The question is at which biaxial strain in the (001) plane the mean nearest-neighbour distance of IrO2 (rutile) reaches 1.988 Å, within 0.001 Å, and PBEsol calculations in VASP are used to find it. Runs are only possible at 0, +0.8, +1.6 and +2.4 %, so the answer has to come from one of those settings.

Starting at 0 %, the calculation yields 1.959 Å. At this point the result is too low. We know that stretching a crystal usually moves its atoms apart, so the search moves to +1.6 %, and that run gives 1.978 Å. A linear estimate from the last two results points to roughly +2.44 %. Running at +2.4 %, the nearest setting to that, gives 1.988 Å. That meets the target within the tolerance, so we can stop here.